The aim is to find which of 12 films with (001) faces that contain molybdenum has a surface energy of 3.194 J/m², within 0.060 J/m². The surface energy is calculated for one candidate at a time with PBE in GPAW. Earlier calculations give the mean nearest-neighbour distance for every candidate, as shown in the following table.

```
candidate        crystal structure    film  mean nearest-neighbour distance (Å)
MoGe(001)                    P2_13   7.5 Å                                2.528
WMo6(001)                     C2/m  15.7 Å                                2.654
Ti2MoSi6(001)                 C222  19.6 Å                                2.560
W2MoSi6(001)                  C222  13.3 Å                                2.513
NbWMo(001)                    Cmcm   9.1 Å                                2.708
WMo(001)                    P2_1/m  15.6 Å                                2.658
FeMoGe2(001)                  P2_1   9.8 Å                                2.403
W3Mo4(001)                    C2/m  15.7 Å                                2.665
MoSiGe(001)                   Cmcm   4.6 Å                                2.546
W5Mo2(001)                    C2/m  15.8 Å                                2.673
WMo2Si6(001)                  C222   6.6 Å                                2.538
W2MoSi4Ge2(001)                 C2  13.4 Å                                2.520
```

Earlier results for films with (001) faces that contain molybdenum show that those with a larger mean nearest-neighbour distance mostly have a higher surface energy. This guides the choice of the next candidate. For the first candidate, W5Mo2(001), the surface energy comes out as 3.361 J/m². The value exceeds the target, so the search moves to a smaller mean nearest-neighbour distance. WMo6(001), at 2.654 Å, gives 3.092 J/m². Fitting a straight line to the last two points gives a target mean nearest-neighbour distance near 2.661 Å. WMo(001), with 2.658 Å, is the nearest candidate left and gives 2.978 J/m². Contrary to the expected trend, WMo(001) moved the value away from the target. The mean nearest-neighbour distance is therefore not the only factor, and the search goes on. Since the value is below the target, a crystal with a larger mean nearest-neighbour distance is chosen next. This is W3Mo4(001) (2.665 Å), which gives 3.157 J/m². With this result the target of 3.194 J/m² is met, and the search stops after four runs.